## Control of minimum direct gap in ScInN2 (R3m) by pressure

This memo describes a search for the pressure at which ScInN2 (R3m) has a minimum direct gap of 1.506 eV, with a tolerance of 0.010 eV. The calculations use vdW-DF-cx in SIESTA 5.4.2. Only the following settings can be evaluated: 0, 2.5, 5 and 10 GPa.

The search begins at 2.5 GPa, which gives 1.443 eV. The result lies below the target. To establish the direction, a second run is carried out at 0 GPa, which yields 1.375 eV. The linear estimate based on the last two runs is approximately 4.8 GPa. The closest setting that can be used is 5 GPa, and it yields 1.505 eV. This meets the tolerance, and the search is complete after three runs.